## Finding the biaxial strain in the (10-10) plane at which Ti7NbC4 (R3m) has the strain normal to the plane we want

The goal is a strain normal to the plane of -1.079 % for Ti7NbC4 (R3m), within 0.200 %. We look for the biaxial strain in the (10-10) plane that gives it. The runs use PET-MAD-S 1.6 in UPET. There are runs at -2.4, -1.2, +1.2 and +2.4 %. Those are the only settings we can use.

At -1.2 %, the first run gives 1.114 %.
The value came out too high. What we know is that a crystal that is stretched in a plane usually gets thinner across it. So +1.2 % is the sensible next step. It gives -1.215 %.
That result falls inside the tolerance. The search ends here, with two runs in total.